### Locating the share of Ga replaced by Sc at which Al2Ga3InN6 (Cm) attains a prescribed lattice parameter c

Calculations with PBE in the unnamed plane-wave code are used to determine the share of Ga replaced by Sc at which Al2Ga3InN6 (Cm) attains a lattice parameter c of 7.71 Å, to within 0.01 Å. The search is confined to the settings 0, 33.3, 66.7 and 100 %, since these are the only ones at which a run can be made.

We begin at 33.3 %, where the calculation gives 7.75 Å.

The result exceeds the target. With only one run it is not yet known which way the setting should change, so a second run follows at 100 %, and it yields 7.91 Å.

Since the last change took the result further from the target, the next setting, 0 %, lies on the opposite side. It yields 7.71 Å.

That is close enough to 7.71 Å, so no further run is needed.

The table below summarises the full sequence of runs just described, from the first to the last.

| share replaced (%) | c (Å) |
|---|---|
| 33.3 | 7.75 |
| 100 | 7.91 |
| 0 | 7.71 |